The search covers 9 crystals of three elements for a minimum direct gap of 0.952 eV, within 0.100 eV. Each candidate is run separately with PBEsol+D3(BJ) in SIESTA 5.4.2. Structures come from an earlier relaxation with PBEsol. Each candidate's mean atomic mass is known beforehand and listed below.

| candidate | mean atomic mass (u) |
|---|---|
| Na2HF (P4/mmm) | 16 |
| Si2As2O (Cmc2_1) | 44 |
| GaCuTe2 (I-42d) | 97 |
| ZnSiN2 (R-3m) | 30 |
| Si2GeN4 (Cc) | 26 |
| MgGeO3 (Pnma) | 29 |
| AlGa5N6 (P3m1) | 38 |
| Li3Ag2F5 (Immm) | 33 |
| Ag2GeS3 (Cmc2_1) | 64 |

Among crystals of three elements, those whose mean atomic mass is higher have mostly shown a smaller minimum direct gap in earlier results. The search uses this as a guide. First candidate: MgGeO3, with a minimum direct gap of 2.892 eV. This is too high. The next candidate should have a higher mean atomic mass. Ag2GeS3, at 64 u, gives 0.720 eV. The result is too low. Next comes Si2As2O, whose mean atomic mass is lower (44 u). It gives 1.260 eV. Outcome: none. By the search rule and the results so far, the mean atomic mass should lie between 44 u and 64 u. No remaining candidate has a mean atomic mass in that interval. The nearest value came from Ag2GeS3 (0.720 eV).